For CuPd (CsCl type), the aim was to find the pressure at which the mean nearest-neighbour distance reaches 2.55 Å, to within 0.01 Å. The calculations were made with r2SCAN in VASP. Runs are possible only at the following settings: 0, 4, 8, 12 and 16 GPa.

The starting point was 0 GPa, where the result was 2.58 Å.

It is known that pressure usually brings the atoms closer together. As the value was too high, the next run used 8 GPa, and the result was 2.55 Å. As this is within the tolerance, no further runs were needed. The search took two runs in total.